### Finding the strain along [100] under uniaxial stress at which TaNbO5 (Pm) reaches a given volume per atom

This search looked for the strain along [100] under uniaxial stress that brought the volume per atom of TaNbO5 (Pm) to 13.746 Å³, with a tolerance of 0.008 Å³, using PET-MAD-S 1.6 in UPET. Calculations could be carried out only at -1, 0, +1 and +2 %.

The search began at 0 %, which gave 13.795 Å³. At this point the result was too high. It is known that stretching a crystal usually gives it more volume. The search therefore moved to -1 %, which gave 13.743 Å³.

The result lay close enough to the target of 13.746 Å³, so the search stopped here. Interpolating between the runs, exactly 13.746 Å³ would have been reached at about -0.94 %.